Which of 11 crystals of two elements has a band gap of 9.84 eV, within 0.30 eV? Candidates are calculated one after another with PBE0 in the unnamed code. Known values of mean atomic mass for all candidates are listed below.

```
candidate	structure	mean atomic mass (u)
ZrO2	Pca2_1	41
InPd	CsCl type	111
CdCl2	R-3m	61
KCl	rock salt	37
Ga2O3	C2/m	37
CaF2	fluorite	26
MgSe	zinc blende	52
Mg3Sb2	P-3m1	63
SrF2	fluorite	42
MnI2	CdI2 type	103
BaF2	fluorite	58
```

Among crystals of two elements, a higher mean atomic mass has mostly gone with a smaller band gap in earlier results, and the search uses this to choose.

For ZrO2, the first candidate, the calculation gives 6.27 eV.

With the result too low, CaF2 is chosen for its lower mean atomic mass of 26 u. It returns 10.13 eV.

Here the crystal that was looked for is found, and no further candidates are needed.